The aim was to identify the biaxial strain in the (001) plane at which ZrNbMo2N4 (P2/m) has an in-plane stress of 6.44 GPa, within 0.80 GPa. To this end, PET-OMat-S calculations were carried out with UPET 0.3.1. The search is limited to the values -1.5, -0.75, +0.75 and +1.5 %, at which calculations can be performed.

The first calculation, performed at -1.5 %, yielded -8.19 GPa. The value obtained so far was too low. Since more stretching needs more tensile stress, the search moved to -0.75 %, which gave -3.99 GPa. The result moved toward the target without reaching it. A run at +1.5 %, further in the same direction, gave 6.95 GPa. Agreement within the tolerance was thereby reached after three runs, and the search was ended.